Question for this entry: at which biaxial strain in the (010) plane does the density of GeSn (C2/m) come to 7.180 g/cm³ (within 0.020 g/cm³)? I answer it with revTPSS runs in VASP 6.6.1. I can only run the calculations at -3.6, -2.4, -1.2 and 0 %.

The first run, at 0 %, gives 7.061 g/cm³.

Result is too low. From physics, stretching a crystal usually lowers its density. Next I ran -1.2 %, and it gave 7.191 g/cm³. This is within tolerance, so the search ends after two runs.